One of 14 crystals of space group Cm with a minimum direct gap of 1.167 eV, within a tolerance of 0.100 eV, is sought. The candidates are calculated in turn with LDA, using GPAW. The geometries had been obtained in advance by relaxation with PBE. The mean atomic mass of each candidate is already known and is listed in the table below.

<table>
<tr><th>candidate</th><th>mean atomic mass (u)</th></tr>
<tr><td>Zr4SN4O</td><td>46.9</td></tr>
<tr><td>Al3Ga5N8</td><td>33.9</td></tr>
<tr><td>TaNbO5</td><td>50.6</td></tr>
<tr><td>Ti4SN4O</td><td>29.6</td></tr>
<tr><td>Y2SiGeO7</td><td>35.5</td></tr>
<tr><td>Ga2InP3</td><td>57.9</td></tr>
<tr><td>HfNb2GeO8</td><td>47.1</td></tr>
<tr><td>TaNbS5</td><td>62.0</td></tr>
<tr><td>Al2GaAs2P</td><td>50.8</td></tr>
<tr><td>GaInP2</td><td>61.6</td></tr>
<tr><td>Hf4SN4O</td><td>81.8</td></tr>
<tr><td>Ga3InAsP3</td><td>61.5</td></tr>
<tr><td>AlGa4As5</td><td>68.0</td></tr>
<tr><td>YAl2N3</td><td>30.8</td></tr>
</table>

In earlier results for crystals of space group Cm, the minimum direct gap mostly falls as the mean atomic mass rises, a higher mean atomic mass going with a smaller minimum direct gap. This trend guides the selection. A value of 2.700 eV results for TaNbO5, the first candidate. The value is too high. The next candidate is therefore AlGa4As5, whose mean atomic mass is higher, at 68.0 u, and for which 0.273 eV is obtained. A straight line through the last two results places the target at a mean atomic mass of about 61.6 u. Of the candidates left, GaInP2 comes nearest, with 61.6 u, and it gives 0.553 eV. The value is too low. The next candidate is therefore Al2GaAs2P, whose mean atomic mass is lower, at 50.8 u, and for which 1.402 eV is obtained. A linear estimate from the last two results puts the target at a mean atomic mass of about 53.8 u. The closest remaining candidate is Ga2InP3 (57.9 u), for which 0.611 eV is obtained. The search closes without a crystal being identified. From the values computed so far and from the guiding rule, a mean atomic mass between 50.8 u and 57.9 u is indicated for the sought crystal. No candidate that remains untried lies within this range. The nearest value, 1.402 eV, was found for Al2GaAs2P.